We look for the pressure at which GeSnTe2S2 (Pm) has a volume per atom of 23.0 Å³, within 0.2 Å³. The runs use PBE+D3(BJ) in GPAW. We can only run the calculations at 0, 1.5, 3, 4.5 and 6 GPa.

The first run, at 0 GPa, gives 25.0 Å³. Because pressure lowers the volume per atom, a result that is too high calls for a move toward 1.5 GPa. That run gives 23.6 Å³.

The change was in the right direction but too small. A run further on, at 3 GPa, gives 22.7 Å³. We found no setting within the tolerance. The target of 23.0 Å³ lies between the values for 1.5 GPa and 3 GPa. Of these, 3 GPa is closer, at 22.7 Å³. Interpolating between the two gives roughly 2.5 GPa.

All runs described above are listed here in order.

| pressure (GPa) | volume per atom (Å³) |
|---|---|
| 0 | 25.0 |
| 1.5 | 23.6 |
| 3 | 22.7 |